The strain normal to the plane of MgCdSe2 (R3m) was to be brought to -0.946 %, within 0.100 %, by choice of the biaxial strain in the (10-10) plane. The runs used PBE in the unnamed code. Runs were possible only at the following settings: -1, -0.5, +0.5 and +1 %.

At -0.5 %, the first run gave 0.499 %. The value so far was too high. Since a crystal that is stretched in a plane usually gets thinner across it, the next run used +0.5 %, which gave -0.495 %. From the last two runs, a linear estimate pointed to about +0.95 %. At +1 %, the nearest setting available, the result was -0.986 %. The value lay within the tolerance, which ended the search.

The table below records every run in the order in which it was carried out.

| strain (%) | normal strain (%) |
|---|---|
| -0.5 | 0.499 |
| 0.5 | -0.495 |
| 1 | -0.986 |